We wish to determine the biaxial strain in its plane for which SnP2S6 (single layer) has an electron affinity of 5.034 eV, allowing a tolerance of 0.020 eV. Each trial is a calculation with PBE, carried out in GPAW. Calculations are available only at the following settings: 0, +1, +2 and +4 %.

Starting at +4 %, we obtain 5.291 eV. The first run was made at the extreme setting, and the value obtained is too high. Only settings on one side remain, so +2 % is taken next. It gives 5.125 eV. A straight line through the last two runs reaches the target at about +0.9 %. The nearest available setting is +1 %, which gives 5.048 eV. This value is close enough to 5.034 eV, and the search is complete after three runs.